Our task is to find the biaxial strain in its plane at which Bi2Te2S (single layer) has a band gap of 0.900 eV, within 0.020 eV. We shall do this by running PBE calculations in FLEUR. Runs are possible at 0, +1, +2 and +4 %, and at no other settings in between or beyond these.

We begin at 0 %, which gives 0.949 eV. Our first run sat at one end of the range of settings, and the value it gave was too high. The only way forward is towards the other end, so we try +2 % next and obtain 0.817 eV. Fitting a straight line to the last two runs puts the target at about +0.7 %. Running at the nearest available setting, +1 %, we obtain 0.887 eV. This is near enough to 0.900 eV, so we stop after three runs.

The runs discussed above are collected in the table below, in the order in which they were carried out.

```
strain (%)  band gap (eV)
0                   0.949
2                   0.817
1                   0.887
```